We want the pressure at which MnNi (CsCl type) has a Fermi velocity of 3.50 ×10⁵ m/s, give or take 0.01 ×10⁵ m/s. I used PBEsol in FLEUR to find it. Any run would have to use one of 0, 5, 10, 15 and 20 GPa.

I started at 20 GPa. That gives 3.22 ×10⁵ m/s.

My first run sat at the very end of the available settings. Its value came out too low. So the search can only move in one direction. I ran 10 GPa next. The result is 3.40 ×10⁵ m/s.

Drawing a straight line through the last two points puts the target near 4.4 GPa. The nearest setting I can use is 5 GPa. It gives 3.46 ×10⁵ m/s.

The linear estimate from the last two runs is about 1.7 GPa. I used 0 GPa, the closest setting, and got 3.50 ×10⁵ m/s.

That result meets the target within the tolerance. No further runs are needed.